We search for the biaxial strain in the (0001) plane at which the minimum direct gap of GaSe (R3m) equals 0.4 eV within 0.1 eV, using PBE+D3(BJ) in GPAW. Runs can only be done at -3, -1.5, 0 and +1.5 %. Nothing in between is available.

The first run, at 0 %, gives 0.8 eV.

This is too high, and a single run does not show which way to go. A second run at +1.5 % gives 0.4 eV.

This lies within the tolerance, and the search ends.